**Share of Sc replaced by Ga as a handle on the density of Sc3AlO6 (R3)**

For Sc3AlO6 (R3), the task is to tune the share of Sc replaced by Ga until the density is 3.947 g/cm³ to within 0.090 g/cm³. The calculations were done with PW91 in SIESTA 5.4.2. Only 0, 33.3, 66.7 and 100 % are available as settings for the runs, so intermediate values can't be checked directly.

First run: 100 %, giving 5.632 g/cm³. That first value was too high, and because it came from the setting at the edge of the range, there's just one direction left to try. 33.3 % came next and gave 4.449 g/cm³.

Drawing a straight line through the last two results puts the target at roughly 5 %. The closest available setting, 0 %, gives 3.888 g/cm³. That sits within the tolerance of the target, so no further runs are needed. Total: three runs.